At what strain along [11-20] under uniaxial stress does the uniaxial stress of SiC (R-3m) reach 6.32 GPa, within 0.70 GPa? We answer this with calculations using AM05 in SIESTA. Only the following settings are available for runs: -1.6, -0.8, +0.8 and +1.6 %.

The first run, at -0.8 %, gives -3.55 GPa. Because more stretching needs more tensile stress, a result that is too low points toward +0.8 %. Running at +0.8 %, we obtain 3.45 GPa.

If the value changes linearly, the target lies at about +1.46 %. So we take +1.6 %, the nearest setting, and find 6.74 GPa. The result at +1.6 %, 6.74 GPa, is close enough to 6.32 GPa, and we stop after three runs.